At what biaxial strain in the (0001) plane does the density of Ti (hcp) come to 4.61 g/cm³, within 0.01 g/cm³? To find out, we ran PBEsol calculations in VASP 6.6.1 at several settings. Only the settings -1.5, 0, +1.5 and +3 % are available for runs, so the search is limited to these.

A first run at 0 % comes out at 4.78 g/cm³.

Our current value is too high. Physics points the way here: stretching a crystal usually lowers its density. Following that, we moved to +3 % and obtained 4.61 g/cm³. This is within the tolerance, so +3 % is the answer, with a value of 4.61 g/cm³.